NbC (rock salt): adjusting volume per atom to reach a wanted pressure

The question is at which volume per atom the pressure of NbC (rock salt) reaches −12.8 GPa, to within 1.0 GPa. We answer it by calculation with PBEsol+D3(BJ) in VASP. It is worth stating the constraint explicitly: the only settings available for runs are 10.56, 10.648, 10.775 and 11.206 Å³.

We begin at 10.775 Å³ and obtain −0.6 GPa.

The value so far is too high. Since a smaller volume means a higher pressure, the next setting should lie on the side this indicates, and so we take 11.206 Å³, which gives −12.7 GPa. The result is close enough to the target of −12.8 GPa, and no further runs are needed.